The biaxial strain in the (010) plane at which ZrMoO5 (Pm) reaches a target minimum direct gap

Runs with PBE0@PBE in GPAW are used to find the biaxial strain in the (010) plane at which ZrMoO5 (Pm) has a minimum direct gap of 3.85 eV, to within 0.04 eV. The geometries were taken from an earlier relaxation with PBEsol. Calculations are available only at the following settings: -2, -1, 0, +1 and +2 %.

Starting at 0 %, the result is 3.41 eV. This is too low, and one run does not show which way to move, so a second run is made at −1 %. It gives 3.21 eV. On a straight line through the two latest runs, the target falls at about +2.2 %. At +2 %, the nearest setting, the value is 3.87 eV. The result agrees with the target of 3.85 eV within the tolerance, so the search stops here.